At which strain along [111] under uniaxial stress does the volume per atom of GaSb (zinc blende) reach 27.56 Å³, to within 0.05 Å³? We answer this with LDA calculations in VASP 6.6.1. We can run the calculations at -3, -1.5, 0, +1.5 and +3 %, and at no other settings.

We start at 0 % and obtain 27.77 Å³. So far the result is too high, and stretching a crystal usually gives it more volume. That points to −3 % as the next setting. It gives 27.32 Å³.

A linear estimate from the last two runs puts the target near −1.4 %. We run at −1.5 %, the closest setting available, and get 27.54 Å³. This meets the target of 27.56 Å³ within the tolerance, so no further runs are needed. In total the search took three runs.